**Search over strain along [111] under uniaxial stress for a target volume per atom in CuBr (zinc blende)**

This search aimed to find the strain along [111] under uniaxial stress that brings the volume per atom of CuBr (zinc blende) to 21.793 Å³, within 0.010 Å³. All runs used PBEsol in Quantum ESPRESSO 7.5. The possible settings were -1, 0, +1 and +2 %, and runs were restricted to these.

The first run, at 0 %, gave 21.730 Å³.

Because stretching a crystal usually gives it more volume and the last result was too low, the next setting followed directly: +1 %. Its run gave 21.792 Å³. The value was within the tolerance, so we stopped after two runs.